Goal: a mean nearest-neighbour distance of 2.766 Å ± 0.002 Å for ScRu (CsCl type), by varying the pressure. Calculations: PBE, Quantum ESPRESSO. The calculations can be run at 0, 2, 4, 6 and 8 GPa and at no other setting.

The run at 0 GPa comes out at 2.780 Å. Value too high. Since pressure usually brings the atoms closer together, next: 2 GPa, giving 2.767 Å. This lies within the tolerance. Done after two runs.